We searched for the biaxial strain in the (0001) plane that brought the minimum direct gap of Zn3Cd2SeS4 (R3m) to 1.193 eV, to within 0.010 eV, using SCAN calculations in VASP. The structures used here had first been relaxed with PBEsol. Only a fixed set of settings was available for the simulations: -3.6, -2.4, -1.2 and 0 %.

The initial run was made at -2.4 % and gave 1.097 eV. The first value was too low. Without knowing which way to move, we ran a second calculation at -3.6 %, which gave 0.971 eV.

The last two runs, joined by a straight line, pointed to roughly -1.5 %. At -1.2 %, the closest setting on offer, the result was 1.192 eV. This matched 1.193 eV closely enough, and the search was complete.